We want the pressure that brings the mean nearest-neighbour distance of Ta3SbO10 (P4mm) to 1.899 Å. A deviation of up to 0.002 Å is accepted. The runs use PBE, in SIESTA. Only a fixed set of settings is allowed: 0, 3, 6 and 9 GPa.

We start at 0 GPa. The result is 1.912 Å. So far the value is too high. Since pressure usually brings the atoms closer together, the search moves to 3 GPa. The result is 1.899 Å. That lies within the tolerance. The search is complete after two runs.